The question addressed here is what biaxial strain in the (001) plane gives ZnCu2GeSe4 (I-42m) a density of 5.494 g/cm³, to within 0.009 g/cm³. Each step is a calculation with r2SCAN, carried out in the unnamed plane-wave code. The available settings are limited to -2, -1, 0, +1 and +2 %.

Starting at 0 %, the value obtained is 5.541 g/cm³.

The current value is too high, and stretching a crystal usually lowers its density. The search therefore continued with +1 %, which produced 5.497 g/cm³.

The value is accepted, being within the tolerance, and the search ends.